Finding the biaxial strain in the (001) plane at which GaBP2 (P-4m2) reaches a wanted mean nearest-neighbour distance

Using VASP with PBEsol, we search for the biaxial strain in the (001) plane at which the mean nearest-neighbour distance of GaBP2 (P-4m2) equals 2.0979 Å, allowing 0.0008 Å. Runs can be performed at -1.5, -1, -0.5 and 0 %, but not at any intermediate setting.

At −1 %, the first result is 2.0926 Å. The value we have is too low, and stretching a crystal usually moves its atoms apart. This places the next run at 0 %, which returns 2.1032 Å. The last two runs suggest, on a straight line, a setting of about −0.50 %. We use −0.5 % and get 2.0979 Å. This matches the target of 2.0979 Å within the tolerance, so the search ends.